# Screening crystals that contain germanium by shear modulus

I look for a shear modulus of 35 GPa, within 3 GPa, among 16 crystals that contain germanium. Each candidate is calculated separately with SevenNet-0 in SevenNet.

Earlier calculations give the formation energy of each candidate:

| candidate | structure | formation energy (eV/atom) |
|---|---|---|
| Co2NiGe6 | P-3m1 | −0.1960 |
| Na8GeSnO6 | P1 | −1.4497 |
| Zr2Hf2Si3GeO16 | P-4m2 | −3.0187 |
| BaGe2PbO6 | P4/mmm | −1.7292 |
| NaLiMgGeO4 | C2/m | −2.0504 |
| Ge2SiN4 | Cc | −0.3838 |
| ZrGeO4 | P4/nbm | −2.5022 |
| Ni2SiGe | P2_1/m | −0.3994 |
| GeSnN2 | P2_1/c | 0.0683 |
| Zn2Ga2CdGeO8 | Cm | −1.5260 |
| Si7Ge4Sn | Cm | 0.0301 |
| In2Cd3GeO8 | Cm | −1.3604 |
| Si4Ge5Pb | Imm2 | 0.1034 |
| Y2Al2SiGe | Amm2 | −0.6778 |
| Ge3Te2Se | I4/mmm | −0.1334 |
| In2Pd3Ge | R-3m | −0.4571 |

I rely on a trend seen in earlier results for crystals that contain germanium: a higher formation energy usually means a lower shear modulus. I begin with Y2Al2SiGe and get a shear modulus of 28 GPa. That is below the target. Next is In2Cd3GeO8, with a lower formation energy of −1.3604 eV/atom. Result: 27 GPa. In2Cd3GeO8 went the wrong way, contrary to the rule of thumb. The formation energy does not decide everything. The search goes on. Since that falls short, I pick Zn2Ga2CdGeO8, with the lower formation energy of −1.5260 eV/atom. Its result is 36 GPa. That matches 35 GPa, so the search ends here.